### The minimum optical phonon frequency of crystals of four elements and the search for a target value

The aim is to find which of 9 crystals of four elements has a minimum optical phonon frequency of 70.07 cm⁻¹, within 4.00 cm⁻¹. The minimum optical phonon frequency is calculated for one candidate at a time with r2SCAN in VASP.

The table below lists the volume per atom of every candidate, taken from earlier calculations.

```
candidate           volume per atom (Å³)
Ba2TaAlO6 (Fm-3m)                   12.7
AlGaIn2N4 (P-4m2)                   13.1
LuMgNO (P4/mmm)                     11.9
Al2Ga2SbN3 (Pm)                     14.9
Al2GaB2As5 (Imm2)                   18.9
ScAlIn2N4 (P2/m)                    11.3
KHfPBr2 (P-6m2)                     30.9
CdHgTeSe (R3m)                      32.2
Be2Cd3Se4S (I-4m2)                  23.0
```

The next candidate was chosen using a trend from earlier results for crystals of four elements: a larger volume per atom mostly goes with a lower minimum optical phonon frequency. The first candidate is Ba2TaAlO6, and its minimum optical phonon frequency comes out as 140.77 cm⁻¹. The value lies above the target. The next candidate, Be2Cd3Se4S, has a larger volume per atom of 23.0 Å³ and gives 26.28 cm⁻¹. The last two results give a linear estimate of about 19.1 Å³ for the volume per atom. Among the candidates left, Al2GaB2As5 is closest with 18.9 Å³, and its result is 69.24 cm⁻¹. This is within the tolerance, and the search ended after three runs with this crystal.